Problem: find the share of Sn replaced by Zr for which the lattice parameter c of SnO2 (P4_2/nmc) is 5.198 Å, within 0.020 Å. Method: calculations with rigid-ion Morse, carried out in LAMMPS 22 Jul 2025. The available settings are 0, 25, 50 and 75 %, and no other values can be run.

The first run, at 75 %, gives 5.112 Å.

Next comes 25 %, which gives 5.293 Å. It is chosen because the first run, made at the extreme setting, gave a value that was too low, so only settings on the opposite side are left to try.

A straight line through the last two runs reaches the target at about 51 %. The nearest available setting is 50 %, which gives 5.196 Å.

This meets the target of 5.198 Å within the tolerance, and the search ends.